At which strain along [0001] under uniaxial stress does the effective hole mass of YAlIn2O6 (R3) reach 2.33 mₑ, within 0.01 mₑ? This is answered by calculations with SCAN in VASP. Runs can be carried out at -0.8, 0, +0.8 and +1.6 %, and at no other setting.

A first calculation at -0.8 % gives 1.97 mₑ. An extreme setting was used first, and the value it produced is below the target. Because no setting lies further out, the search proceeds inward to 0 %, which gives 2.02 mₑ. The last step went in the right direction but not far enough. The next run is at +0.8 %, further on, and gives 2.30 mₑ. The direction was right, but the value is still short of the target. A run further along, at +1.6 %, gives 2.33 mₑ. The result lies within the tolerance of the target value, and the search stops after four runs.